Finding the strain along [110] under uniaxial stress at which W (bcc) reaches a target mean nearest-neighbour distance

For W (bcc), we look for the strain along [110] under uniaxial stress that gives a mean nearest-neighbour distance of 2.7477 Å within 0.0010 Å. Each run is a calculation with r2SCAN in GPAW. Runs are available at -1.5, -1, -0.5 and 0 % and at no other settings.

We begin at -1 % and obtain 2.7317 Å.

It is known that stretching a crystal usually moves its atoms apart. With the present value too low, the search therefore continues with 0 %, and the result is 2.7476 Å.

The result falls within the tolerance, and the search stops after two runs.